# Which of the point defects in crystals that contain nitrogen has the wanted defect formation energy

There are 14 point defects in crystals that contain nitrogen to choose from. We want one with a defect formation energy of 4.60 eV, give or take 0.30 eV. We calculate one candidate at a time with r2SCAN in VASP 6.6.1. The table below lists the outward shift of the neighbours of each candidate. These values come from earlier calculations.

```
candidate,crystal structure,defect,mean outward shift of neighbours (Å)
Zr3Si3N8,R3,"N vacancy (next to 1 Si), cell of 27 atoms",-0.09
Al4In2P5N,Cm,"Al vacancy (site 3 of 4), cell of 23 atoms",-0.63
AlIn2N3,P3m1,"Al vacancy (site 2 of 2), cell of 35 atoms",0.54
ScGaN2,R-3m,"Ga vacancy, cell of 27 atoms",0.14
Ti8CN3,P-4m2,"Ti vacancy (site 3 of 4), cell of 23 atoms",0.04
Zr2HfCN2,P3m1,"C vacancy, cell of 23 atoms",0.06
Hf3TiN4,Pm-3m,"Ti vacancy, cell of 31 atoms",0.10
Hf3CN2,C2/m,"N-on-C antisite, cell of 24 atoms",0.02
Sc2Al3InN6,Cm,"N vacancy (next to 2 Al, 2 In and 2 Sc), cell of 35 atoms",0.02
Ga3In2N5,R3m,"N vacancy (site 2 of 5), cell of 29 atoms",-0.02
Al2GaInN4,Pm,"Al vacancy (site 2 of 2), cell of 31 atoms",0.29
HfTiCN,R3m,"Ti vacancy, cell of 27 atoms",0.12
Nb2CN,Imma,"C vacancy (site 2 of 2), cell of 31 atoms",0.02
Hf2Ti4C3N3,Cm,"Hf vacancy (next to 2 C and 4 N), cell of 35 atoms",0.08
```

The choice was guided by earlier results for point defects in crystals that contain nitrogen. In that group, those with a larger outward shift of the neighbours mostly have a higher defect formation energy.

For the Hf vacancy in Hf2Ti4C3N3, the first candidate, we get 4.99 eV.

The result is above the target. The next candidate should have a smaller outward shift of the neighbours. We choose the Ti vacancy in Ti8CN3, at 0.04 Å. It gives 4.63 eV.

This result is within the tolerance, so the search is over. This is the crystal we wanted.